The question here is which of 9 films that contain silicon has an ionisation energy of 7.962 eV, within 0.100 eV. The ionisation energy is calculated with PBE in Quantum ESPRESSO 7.5, one candidate at a time. The following table gives the mean nearest-neighbour distance of the candidates, as found in earlier calculations.

| candidate | crystal structure | film | mean nearest-neighbour distance (Å) |
|---|---|---|---|
| MgSiO3(0001) | R-3 | 9.2 Å | 1.8235 |
| Si4Br(111) | – | 13 Å, H-capped, Br at the surface | 2.3165 |
| SiCO4(010) | Cc | 11.7 Å | 1.3925 |
| Si2GeC(11-20) | P3m1 | 6.9 Å | 2.0000 |
| SiGeO4(010) | Pc | 14.3 Å | 1.6546 |
| WSiC2(11-20) | R3m | 6.2 Å | 1.8843 |
| MgSiN2(010) | Pna2_1 | 9.7 Å | 1.8003 |
| SiGeN2O(100) | P2_1 | 9.7 Å | 1.6909 |
| NbSi2BiO8(100) | I-4m2 | 10.3 Å | 1.7346 |

The choice is guided by a trend seen in earlier results for films that contain silicon: a larger mean nearest-neighbour distance mostly comes with a lower ionisation energy.

The search opens with WSiC2(11-20), whose ionisation energy is 4.667 eV.

This is too low, so we turn to a crystal with a smaller mean nearest-neighbour distance: SiCO4(010), with 1.3925 Å. It gives 8.381 eV.

Being above the target, this points to a larger mean nearest-neighbour distance, so we try SiGeO4(010) at 1.6546 Å. It yields 8.004 eV.

This crystal is the one we were looking for, found after three runs.